# Search among crystals of 5 elements for a given effective hole mass

The question is which of 11 crystals of 5 elements reaches an effective hole mass of 2.3 mₑ, with a tolerance of 0.1 mₑ. Candidates are calculated individually with r2SCAN in VASP. For each candidate, the minimum direct gap from earlier calculations is given below.

| candidate | structure | minimum direct gap (eV) |
|---|---|---|
| YAlGaInO6 | R3 | 3.60 |
| CsRbAgSbCl6 | F-43m | 2.67 |
| NaLaZrHfO6 | I-4 | 4.42 |
| Al3Ga3Sb2As3P | Cm | 1.48 |
| KZrTiBiO6 | Cm | 3.44 |
| ScAlCdTe2S2 | C2 | 2.16 |
| BaCaScNbO6 | R3 | 3.73 |
| Cd4Hg2Te4SeS | C2 | 0.45 |
| Sn6Pb2Te2Se5S | Pm | 1.11 |
| CsKLaAgCl6 | F-43m | 4.04 |
| KBe2BCl2O3 | R32 | 6.40 |

In earlier results for crystals of 5 elements, the minimum direct gap and the effective hole mass mostly rise together: a larger minimum direct gap comes with a larger effective hole mass. This is used to select candidates. Starting with BaCaScNbO6, the result is 3.2 mₑ. Above target. Next is ScAlCdTe2S2, chosen for its smaller minimum direct gap (2.16 eV), with the result 0.8 mₑ. Fitting a straight line to the last two points gives a target minimum direct gap near 3.14 eV. KZrTiBiO6, with 3.44 eV, is the nearest candidate left and gives 1.0 mₑ. To bring the value up, YAlGaInO6 is calculated next, with a larger minimum direct gap of 3.60 eV. It yields 2.3 mₑ. This crystal meets the target, which ends the search.